Screening crystals that contain selenium by mean nearest-neighbour distance

Find one of 12 crystals that contain selenium whose mean nearest-neighbour distance is 2.5148 Å, within 0.0200 Å. You compute the candidates one after another using PET-OMat-S in UPET. Here is the known mean atomic mass of each candidate.

| candidate | structure | mean atomic mass (u) |
|---|---|---|
| In2CuAgSe4 | I-42m | 89.6 |
| Lu2MgSe4 | spinel | 98.6 |
| KCu2Se2 | I4/mmm | 64.8 |
| Mg2SeS | I-42d | 39.9 |
| Cd2Pb2Te3Se | Pmmm | 137.6 |
| Pd3Bi2Se2 | C2/m | 127.9 |
| FePb2TeSe2 | P3m1 | 126.0 |
| Hg4Se3S | P-43m | 133.9 |
| BeCd4Te4Se | R3m | 104.8 |
| Li2Sb2SeS3 | Pm | 54.1 |
| Ge6TeSe5 | C2/m | 79.9 |
| TaNbSe5 | I4mm | 95.5 |

Earlier results for crystals that contain selenium show that a higher mean atomic mass mostly goes with a larger mean nearest-neighbour distance. We use this to choose the next candidate.

You start with Pd3Bi2Se2, which gives 2.5954 Å.

Since the value exceeds the target, BeCd4Te4Se comes next, with a lower mean atomic mass of 104.8 u. It gives 2.6878 Å.

The result for BeCd4Te4Se moves away from the target, against the rule of thumb, so the mean atomic mass is not all that counts. The search continues. To bring the value down, you take Ge6TeSe5, with a lower mean atomic mass (79.9 u), and obtain 2.7118 Å.

Ge6TeSe5 goes against the rule of thumb and takes the value further from the target. Clearly the mean atomic mass alone does not decide, and you carry on. To bring the value down, you take Mg2SeS, with a lower mean atomic mass (39.9 u), and obtain 2.5038 Å.

That matches the target of 2.5148 Å, and the search ends after four runs.